Picking one of the crystals that contain gallium by its minimum direct gap

The task is to pick out, from 13 crystals that contain gallium, a crystal whose minimum direct gap is 0.452 eV within 0.090 eV. Each candidate is calculated in turn with LDA, using CP2K.

The table below gives the known mean atomic mass of each candidate.

```
candidate  structure  mean atomic mass (u)
Ga3InAsP3       P3m1                  61.5
Al3GaO6           Cm                  24.7
AlGaSbP         P3m1                  62.4
AlGa2N3         Imm2                  34.7
Ga3AlAs4        P3m1                  67.0
Na2AlGaO4      P-3m1                  25.8
GaAlSb2       Pmn2_1                  85.1
Ga8Se7S           Pm                  71.4
Al2GaInS6         R3                  43.1
GaB3P2N2       P-6m2                  24.0
Sc2GaN3        P-3m1                  33.6
Ga2TeSe       P6_3mc                  86.5
Al2GaAs2P      I-4m2                  50.8
```

In earlier results for crystals that contain gallium, the ones with a higher mean atomic mass were mostly the ones whose minimum direct gap was smaller, and that guided the order of the search.

First came Al2GaAs2P. Its minimum direct gap came out at 1.365 eV. Too high, so the search moved to a higher mean atomic mass. The next candidate, Ga3AlAs4 with 67.0 u, gave 0.608 eV. Drawing a straight line through the last two results, the target should lie near a mean atomic mass of 70.3 u. The closest remaining candidate is Ga8Se7S (71.4 u), which gave 0.798 eV. The result for Ga8Se7S did not follow the rule of thumb and moved away from the target. The mean atomic mass is clearly not the only thing that matters, so I kept going. Since the result is above the target, I moved to a higher mean atomic mass and took GaAlSb2 (85.1 u), which gave 0.476 eV. Since that is close enough to 0.452 eV, this crystal is the one the search was meant to find, and the search ends after four runs.